Screening crystals of space group P-6m2 that contain nitrogen for a target density

Question: which of 11 crystals of space group P-6m2 that contain nitrogen has a density of 10.55 g/cm³, within 0.10 g/cm³? The density is calculated for one candidate at a time with SCAN in VASP. The table gives the known mean atomic mass of each candidate.

| candidate | mean atomic mass (u) |
|---|---|
| V2W3N5 | 72 |
| Ta2CN | 97 |
| TaVN2 | 65 |
| Ti2W3N5 | 72 |
| W3Mo2N5 | 81 |
| TaNbN2 | 75 |
| InBN2 | 38 |
| TaMoN2 | 76 |
| Ta4VN5 | 84 |
| HfMoN2 | 76 |
| HfTiN2 | 64 |

For crystals of space group P-6m2 that contain nitrogen, mean atomic mass and density have mostly risen together in earlier results: a higher mean atomic mass, a higher density. Candidates are picked accordingly.

For InBN2, calculated first, the result is 5.50 g/cm³. Since the value is below the target, V2W3N5 follows, with its higher mean atomic mass of 72 u. It gives 12.62 g/cm³. Linear estimate from the last two results: mean atomic mass about 62 u. Closest remaining candidate HfTiN2 (64 u) gives 10.09 g/cm³. The last two results, joined by a straight line, place the target near a mean atomic mass of 65 u. Of the remaining candidates, TaVN2 (65 u) is closest. Result 11.17 g/cm³. No crystal found. The results and the search rule place the mean atomic mass of the wanted crystal between 64 u and 65 u. None of the remaining untried candidates lies in that interval. Nearest value: 10.09 g/cm³, for HfTiN2.